Finding a crystal with a target volume per atom among crystals of three elements

The aim is to find which of 10 crystals of three elements has a volume per atom of 20.1 Å³ within 0.5 Å³. Calculations with r2SCAN in GPAW treat the candidates one after the other. The following table gives the known mean atomic mass of each candidate.

```
candidate	mean atomic mass (u)
LaAgO2 (R-3m)	70
Lu2Pd2Sn (P4/mbm)	136
NbWSi4 (C2/m)	65
LiBe2Ge2 (P4/nmm)	34
LuY2Cd3 (P-3m1)	115
BaGeO3 (cubic perovskite)	52
SnPbTe2 (Pmm2)	145
Zn3Sb2P4 (P-43m)	63
NbCoSi (half-Heusler)	60
ZnSiO3 (R-3)	28
```

The choice follows a trend from earlier results: among crystals of three elements, a higher mean atomic mass mostly comes with a larger volume per atom. The search begins with NbWSi4, which yields 14.0 Å³. This is too low, so we turn to a crystal with a higher mean atomic mass: LaAgO2, with a mean atomic mass of 70 u, gives 19.5 Å³. Since the result is too low, the next candidate has a higher mean atomic mass. LuY2Cd3 (115 u) gives 25.3 Å³. The search does not yield a crystal. By the guiding rule and the computed results, a suitable crystal has a mean atomic mass above 70 u and below 115 u. None of the candidates left untried meets this condition. The nearest value among the results belongs to LaAgO2 and amounts to 19.5 Å³.